Using WC in SIESTA, we calculate the effective hole mass of one candidate at a time, looking among 10 crystals of space group R3m for one that gives 2.33 mₑ within 0.09 mₑ. The table below lists the minimum direct gap of each candidate, taken from earlier calculations.

```
candidate   minimum direct gap (eV)
Mg2ZnGeO4                       2.1
Zn3Cd2SeS4                      1.4
Mg2Cd3Te5                       1.1
Mg2ZnCdO4                       1.5
Zn3CdHgS5                       0.8
RbClO3                          4.6
Al3InP4                         2.0
KClO3                           4.5
CsClO3                          4.7
Zn5Se4S                         1.4
```

When we look at earlier results for crystals of space group R3m, a larger minimum direct gap tends to go with a larger effective hole mass. That gives us a sensible way to choose.

We start with RbClO3. The calculation gives 2.75 mₑ.

Too high. The next candidate should have a smaller minimum direct gap, so we take KClO3, at 4.5 eV, and get 2.40 mₑ.

We are now close enough to the target of 2.33 mₑ, and this crystal is the one we wanted.